Calculations with PBEsol in the unnamed plane-wave code are used to find a suitable thickness of a film with (110) faces for In2PN (Pmc2_1). The target is an electron affinity of 4.564 eV. The tolerance is 0.030 eV. Runs are possible only at the following settings: 6.6, 10, 13.3 and 16.6 Å.

A first calculation is made at 13.3 Å. It returns 4.736 eV. Since the value is too high, the setting has to change. Which way to change it is unknown after one run. The run at 16.6 Å gives 4.825 eV. The value moved further from the target. The setting is changed in the other direction, to 10 Å. There the value is 4.575 eV. This value lies within the tolerance. The search is complete after three runs.

All runs from this workflow are collected in the following table. They appear in the order of execution.

| thickness (Å) | electron affinity (eV) |
|---|---|
| 13.3 | 4.736 |
| 16.6 | 4.825 |
| 10 | 4.575 |